At what strain along [0001] under uniaxial stress does the volume per atom of Al2AsP (R3m) reach 22.03 Å³, within 0.03 Å³? Calculations with PBE in GPAW answer the question. The calculations could be run only at -1.5, 0, +1.5 and +3 %.

A first run at 0 % returns 22.21 Å³. The value stands too high at this point. Because stretching a crystal usually gives it more volume, the right move is clear. The search goes to −1.5 %. There it finds 22.02 Å³. This meets the target closely enough, and the search ends.